For HC5SIO (P2_1/c), we look for the pressure that brings the density to 3.391 g/cm³, within 0.030 g/cm³. Each setting is calculated with rVV10, using the unnamed plane-wave code. Possible runs are restricted to the settings 0, 1.5, 3, 4.5 and 6 GPa.

We start at 0 GPa and obtain 2.738 g/cm³.

Current value: too low. Because pressure raises the density, the search moves toward 1.5 GPa. Result: 2.970 g/cm³.

Drawing a straight line through the last two points puts the target near 4.2 GPa. We run at 4.5 GPa, the closest setting, and get 3.265 g/cm³.

A straight line through the last two runs reaches the target at about 5.8 GPa. The nearest available setting is 6 GPa, which gives 3.380 g/cm³.

That is close enough to the target 3.391 g/cm³, and the search ends after four runs.

The following table sets out each of these runs in the order in which it was made.

```
pressure (GPa)  density (g/cm³)
0                         2.738
1.5                       2.970
4.5                       3.265
6                         3.380
```